### Looking through crystals of space group Cmmm that contain fluorine for a wanted Young's modulus

Aim: among 11 crystals of space group Cmmm that contain fluorine, find one with a Young's modulus of 95.99 GPa (tolerance 2.00 GPa). Each candidate is calculated in turn with PBEsol, using VASP 6.6.1. From previous calculations, the formation energy of each candidate is as follows.

| candidate | formation energy (eV/atom) |
|---|---|
| Na2YTe2F | -1.65 |
| Na2YS2F | -1.97 |
| Na2YSe2F | -1.89 |
| NaCoF4 | -2.10 |
| ZnCdF4 | -2.21 |
| MnZnCl2F2 | -1.62 |
| MgCoF4 | -2.59 |
| FeNiF4 | -1.76 |
| MgCdF4 | -2.83 |
| MgMnF4 | -2.91 |
| MgFeF4 | -2.70 |

For crystals of space group Cmmm that contain fluorine, a higher formation energy has mostly gone with a lower Young's modulus in earlier results. This guides the choice here.

1. First candidate: MnZnCl2F2, Young's modulus 71.91 GPa.
2. The value is too low, so the next pick has a lower formation energy. ZnCdF4, with -2.21 eV/atom, gives 73.37 GPa.
3. Since the last result is too low, tried MgCdF4 (a lower formation energy, -2.83 eV/atom) and got 83.71 GPa.
4. Too low, so next a crystal with a lower formation energy: MgMnF4 (formation energy -2.91 eV/atom), which gives 97.05 GPa.

This crystal meets the target of 95.99 GPa. Search ended after four runs.